The task: find the biaxial strain in the (001) plane at which VO2 (Pnma) has a mean nearest-neighbour distance of 1.8630 Å, to within 0.0010 Å. We compute with revTPSS in VASP. The set of possible settings consists of 0, +1.5, +3 and +4.5 % and nothing in between.

We start at 0 % and obtain 1.8475 Å. We know that stretching a crystal usually moves its atoms apart. With the current value too low, this points to +3 %, which yields 1.8632 Å. This matches the target 1.8630 Å within the tolerance, so no further run is needed. The search uses two runs.